For InSb (rock salt), we are looking for the share of In replaced by Ga that gives a volume per atom of 27.5 Å³ within 0.2 Å³. Each run is a SevenNet-0 calculation in SevenNet 0.13.0. Runs are only possible at 0, 25, 50, 75 and 100 %.

The first run, at 100 %, gives 24.3 Å³.

A value that is too low from the very end of the range narrows things down to one side. Our next run therefore used 50 %, and it returned 26.9 Å³.

Right direction, not far enough yet. Going on to 25 %, we get 27.9 Å³.

No setting meets the tolerance. The neighbours 25 % and 50 % bracket the target of 27.5 Å³, with 25 % nearer at 27.9 Å³. Drawing a straight line between their results, we would expect 27.5 Å³ at about 35 %.